### On the share of Ir replaced by Rh required for a prescribed volume per atom of Ir (fcc)

Using CP2K at the PBE level, we search for the share of Ir replaced by Rh at which the volume per atom of Ir (fcc) equals 14.34 Å³ within 0.01 Å³. The available runs are restricted to settings of 0, 25, 50, 75 and 100 %.

The first run, at 0 %, gives 14.42 Å³. A result that is too high at the outermost setting leaves only one direction open. The subsequent run therefore used 50 %, for which the value was 14.26 Å³.

From a linear estimate through the last two points, the target is expected near 25 %. We therefore run at 25 %, the closest available setting, and obtain 14.34 Å³. This falls within the tolerance, and the search is accordingly concluded.